**Which of the crystals of space group Cm that contain selenium has the wanted formation energy**

Here the question is which of 14 crystals of space group Cm that contain selenium gives a formation energy of -0.5361 eV/atom. A deviation of 0.0300 eV/atom is allowed. The formation energy is calculated candidate by candidate, using PBE in Quantum ESPRESSO 7.5.

Each candidate comes with a known mean atomic mass. The values are listed here.

| candidate | mean atomic mass (u) |
|---|---|
| Mg3Zn2Cd3Se3S5 | 58.63 |
| Cd4Se3S | 89.83 |
| Cd5Te2Se2S | 100.73 |
| Zn2Cd3Se3S2 | 76.90 |
| BiSb3Te4Se2 | 124.26 |
| Bi2Sb2Te3Se3 | 128.12 |
| ZnCdSnPb2Se5 | 110.58 |
| Zn5Te3Se2 | 86.76 |
| Cs3KSe6 | 91.17 |
| MnZn5Te4Se2 | 87.52 |
| Cd6SnTe6Se | 116.98 |
| ZnCd4Hg3Se8 | 109.28 |
| BiSb3Te3Se3 | 119.40 |
| Mg2Cd2TeSe3 | 79.74 |

Among crystals of space group Cm that contain selenium, a higher mean atomic mass mostly goes with a higher formation energy. Earlier results show this. We use it to pick the next candidate.

1. First comes Mg2Cd2TeSe3. Its result is -0.8530 eV/atom.
2. Too low. The next candidate needs a higher mean atomic mass. That is ZnCdSnPb2Se5, at 110.58 u. Its result is -0.4705 eV/atom.
3. A linear estimate from the last two results gives a mean atomic mass of about 105.29 u. ZnCd4Hg3Se8 is nearest among those left. Its mean atomic mass is 109.28 u, and it gives -0.4605 eV/atom.
4. This step went the wrong way. ZnCd4Hg3Se8 was chosen for its mean atomic mass, but the result moved away. The mean atomic mass alone does not decide. The search continues. Since the value is too high, a lower mean atomic mass is needed. Cd5Te2Se2S has 100.73 u and gives -0.5404 eV/atom.

The value lies within the tolerance. The crystal we wanted has been found.